This search varies the strain along [0001] under uniaxial stress for TaNb3N4 (P-6m2) until its density comes within 0.010 g/cm³ of 10.116 g/cm³. Each run uses PBEsol in Quantum ESPRESSO 7.5. Runs are possible only at -1.5, -0.75, 0, +0.75 and +1.5 %.

The first try uses −1.5 % and yields 10.158 g/cm³.

The value so far is too high. Since stretching a crystal usually lowers its density, the next run uses −0.75 %. It gives 10.110 g/cm³.

At −0.75 %, with 10.110 g/cm³, the target of 10.116 g/cm³ is met. The search takes two runs.